Among 10 crystals of space group Pm-3m that contain oxygen, the crystal with a lattice parameter a of 5.5343 Å, within 0.0400 Å, was searched for by calculating candidates individually with LAK in VASP.

For each candidate the mean atomic mass is already available, and the values are listed below.

| candidate | mean atomic mass (u) |
|---|---|
| Ba3SnO | 109.34 |
| Mg3CuO4 | 25.06 |
| Ca3InO | 50.21 |
| Sr3SnO | 79.51 |
| Lu3MgO | 113.04 |
| Mg4SeO3 | 28.02 |
| K3AuO | 66.05 |
| Y3MgO | 61.40 |
| Mg3ZnO4 | 25.29 |
| Sc3AlO | 35.57 |

Earlier data for crystals of space group Pm-3m that contain oxygen suggest that the mean atomic mass and the lattice parameter a vary together: where the mean atomic mass is higher, the lattice parameter a is mostly larger as well. The choice of candidates followed this pattern.

The search started with Sr3SnO, yielding 5.1990 Å. Since the value was too low, Ba3SnO was calculated next, its mean atomic mass of 109.34 u being higher. The result was 5.5414 Å. As the value lies within the tolerance, this is the crystal sought, found after two runs.